The question is this. At which biaxial strain in the (001) plane does the minimum direct gap of ScAl2GaN4 (P-42m) reach 3.260 eV, within 0.010 eV? We answer it with calculations using PBE in GPAW. The choice is restricted. Runs are possible at -1.6, -0.8, 0, +0.8 and +1.6 %, and not at values in between.

A first calculation at 0 % gives 3.157 eV. The result is too low, but one point alone does not show the direction. A second run at −1.6 % gives 3.255 eV. The result lies within the tolerance, so no further runs are needed.